We look for the biaxial strain in the (10-10) plane at which the band gap of GaAlN2 (P3m1) reaches 3.39 eV within 0.01 eV, and answer this with LAK calculations in VASP. For the structures, we rely on a prior relaxation with PBEsol. Only the settings 0, +0.5, +1 and +1.5 % are open to calculation.

We start at 0 % and obtain 3.47 eV.

A first result above the target at the outermost setting leaves only one direction open. The search therefore turns to +0.5 % and finds 3.38 eV. With this value inside the tolerance, no further run is needed.